## Search among crystals that contain aluminium for a given band gap

I want to find which of the 11 crystals that contain aluminium reaches a band gap of 1.683 eV, within 0.200 eV. To answer this I calculate one candidate at a time with DSH in VASP. I did not relax the structures in this step. They had been relaxed with HSE06 beforehand. The mean atomic mass is already known for every candidate and is listed below.

| candidate | structure | mean atomic mass (u) |
|---|---|---|
| Zn3Al3Sb2AsSe3 | Cm | 69 |
| Al4GaSb2As3 | I-4m2 | 65 |
| AlBN2 | R3m | 16 |
| InAlN2 | P3m1 | 42 |
| LaAlO3 | R-3c | 43 |
| YAlO3 | cubic perovskite | 33 |
| La2ScAlO6 | R-3 | 45 |
| Al4GaAs3P2 | I-4m2 | 46 |
| AlGaTeS2 | Pmm2 | 58 |
| InAlSb2 | P3m1 | 96 |
| ZnAlSbSe | R3m | 73 |

Earlier results for crystals that contain aluminium show that those with a higher mean atomic mass mostly have a smaller band gap. This relation guides the choice among the candidates.

1. For La2ScAlO6, the first candidate, I get 7.146 eV.
2. Since the result is above the target, I picked a crystal with a higher mean atomic mass: InAlSb2, at 96 u. It gives 0.993 eV.
3. The value lies below the target, which points to a lower mean atomic mass. The next candidate is ZnAlSbSe, with 73 u, and it yields 1.209 eV.
4. That is too low, so the next candidate should have a lower mean atomic mass. I chose Zn3Al3Sb2AsSe3, whose mean atomic mass is 69 u. It gives 1.690 eV.

This is the crystal I was looking for, so the search ends here.